Using PBE in CP2K 2026.2, we looked for the pressure at which the volume per atom of GeTe (R3m) comes to 28.009 Å³, allowing a deviation of 0.070 Å³. The available runs are restricted to 0, 0.5, 1 and 2 GPa, and intermediate settings were not computed.

At 1 GPa, the starting point, the result is 27.635 Å³. It is known that pressure lowers the volume per atom. As the value so far is too low, the search turned to 0 GPa, where the result was 28.453 Å³. The last two runs, joined by a straight line, suggest roughly 0.54 GPa, and the nearest setting we could use, 0.5 GPa, yields 28.015 Å³. This lies within the tolerance around the target of 28.009 Å³, so the search ends after three runs.